**Determination of the strain along [100] under uniaxial stress at which La2I3Cl3 (Amm2) reaches a specified mean nearest-neighbour distance**

This entry records the search for the strain along [100] under uniaxial stress at which the mean nearest-neighbour distance of La2I3Cl3 (Amm2) reaches 3.011 Å, within 0.001 Å. Each run is a MACE-MPA-0+D3(BJ) calculation performed in MACE 0.3.16. Calculations are available only at the following settings: -1.5, -0.75, 0, +0.75 and +1.5 %.

The initial setting is 0 %, and the corresponding result is 3.016 Å.

This is above the target. Since a single run does not show which direction to take, a second run is made at +1.5 %. It gives 3.010 Å.

With this result inside the tolerance, the search is complete after two runs.

An interpolation between the calculated points places the exact value of 3.011 Å at roughly +1.250 %.